Selecting from crystals that contain palladium by maximum atomic spin moment

We look for a crystal among 9 crystals that contain palladium whose maximum atomic spin moment is 3.07 μB, to within 0.09 μB. Each candidate is calculated in turn with WC, using FLEUR. These calculations start from structures that had previously been relaxed with PBEsol.

Earlier calculations provide the density of states near the Fermi level for every candidate, as summarised below.

| candidate | structure | DOS within 0.2 eV of the Fermi level (states/eV per atom) |
|---|---|---|
| Fe2PdRu | P4/mmm | 1.567 |
| CoPd | R-3m | 1.102 |
| Ni7Pd | C2/m | 1.602 |
| Ni2Pd | CdI2 type | 1.641 |
| Ni2PdPt | C2/m | 1.472 |
| FePd | CsCl type | 1.433 |
| Fe2CoPd5 | P4/mmm | 0.682 |
| Fe2CoPd | I4/mmm | 0.932 |
| CoNi2Pd | R3m | 1.260 |

Since earlier results for crystals that contain palladium show that a higher density of states near the Fermi level mostly goes with a smaller maximum atomic spin moment, the density of states near the Fermi level serves as a guide in this search. The search begins with Fe2PdRu. Its calculated maximum atomic spin moment is 2.78 μB. This is too low, so a crystal with a lower density of states near the Fermi level is next: Ni2PdPt, whose density of states near the Fermi level is 1.472 states/eV per atom. It gives 0.79 μB. For Ni2PdPt the value moved the wrong way, which shows that the density of states near the Fermi level is not the only factor. The search continues from here. To bring the value up, we go to a lower density of states near the Fermi level. The candidate Fe2CoPd5, at 0.682 states/eV per atom, gives 3.14 μB. This crystal is the one sought, and the search ends with three runs in total.